At which biaxial strain in the (001) plane does the band gap of BaSn2PbO6 (P4/mmm) come to 0.828 eV, within 0.020 eV? I settle this with PBE calculations in VASP 6.6.1. I can run the calculations only at the following settings: -1.6, -0.8, 0, +0.8 and +1.6 %.

I start at -1.6 %. The result is 0.936 eV.

The first run, at the extreme end of the available settings, gave a result that was too high, so only the settings on one side of it remain. I continue with -0.8 %, which gives 0.817 eV.

This is within the tolerance, so I stop here.